Among 9 sheets that contain sulfur, one with an electron affinity of 3.86 eV, within 0.07 eV, is sought. Calculations use PBE in GPAW 26.7.0, one candidate per run. The geometries used here come from an earlier relaxation with r2SCAN. Band gap for each candidate, from earlier calculations:

| candidate | band gap (eV) |
|---|---|
| Al4Se3S | 2.0 |
| TiSn3S8 | 0.5 |
| WMoSeS3 | 1.6 |
| HfSn3S8 | 0.8 |
| ZrSn2S6 | 0.9 |
| Cr2AsPS8 | 0.4 |
| CrPS4 | 0.9 |
| VReS4 | 1.1 |
| ZrSn3S8 | 0.7 |

Earlier results for sheets that contain sulfur show that a larger band gap mostly goes with a smaller electron affinity. This guides the choice among sheets that contain sulfur.

First run: VReS4, giving 4.54 eV. The last value is too high. Moving to a larger band gap, the next candidate is WMoSeS3, with 1.6 eV. It gives 4.02 eV. The result is above the target, so the next candidate has a larger band gap: Al4Se3S, at 2.0 eV. It gives 3.89 eV. This is the crystal sought, and the search ends.